Ba2Sr2Si5Sn3 (Cm): setting the mean nearest-neighbour distance by changing the biaxial strain in the (001) plane

The target is a mean nearest-neighbour distance of 2.756 Å for Ba2Sr2Si5Sn3 (Cm), with a tolerance of 0.001 Å. The biaxial strain in the (001) plane is varied, and each setting is calculated with r2SCAN in VASP. Only the values -3, -2, -1 and 0 % can be sampled in the calculations.

The first run, at 0 %, gives 2.775 Å. The last value was too high. It is known that stretching a crystal usually moves its atoms apart. This points to -1 % as the next setting. The run gave 2.765 Å.

A linear estimate from the last two runs puts the target near -1.9 %. The closest setting is -2 %. It gives 2.756 Å. The result is within the tolerance, so the search stops. In total we made three runs.